The goal is an effective electron mass of 0.65 mₑ, within 0.02 mₑ. The candidates are 11 crystals of space group P4/nmm. We calculate them one after the other with PBE+D3(BJ), using VASP. Earlier calculations provide one more number per candidate, the band gap. See the table.

\begin{tabular}{lr}
\hline
candidate & band gap (eV) \\
\hline
YIO & 3.4 \\
BaO & 3.5 \\
CdSnO2 & 1.0 \\
SrPbF4 & 4.2 \\
LiBiSO & 1.6 \\
BiIO & 1.6 \\
BaPbF4 & 4.1 \\
CaPbF4 & 4.2 \\
LaIO & 3.2 \\
BiClO & 2.7 \\
LiHO & 4.4 \\
\hline
\end{tabular}

Among crystals of space group P4/nmm, the effective electron mass is mostly larger where the band gap is larger. This is known from earlier results. We choose candidates with it in mind. Candidate 1 is CdSnO2. We get an effective electron mass of 0.59 mₑ. This is too low. So we pick a crystal with a larger band gap: LiBiSO, with 1.6 eV. It gives 0.28 mₑ. LiBiSO gives a result further from the target. This contradicts the rule of thumb. Other things besides the band gap matter. We keep searching. With the value too low, a candidate with a larger band gap follows. BiClO, whose band gap is 2.7 eV, gives 0.38 mₑ. The value is below the target. So the next crystal should have a larger band gap. BaO has 3.5 eV, and it gives 0.44 mₑ. The result is too low. Next comes a crystal with a larger band gap. We take SrPbF4 (4.2 eV) and get 0.64 mₑ. This value is close enough to 0.65 mₑ. We have found our crystal.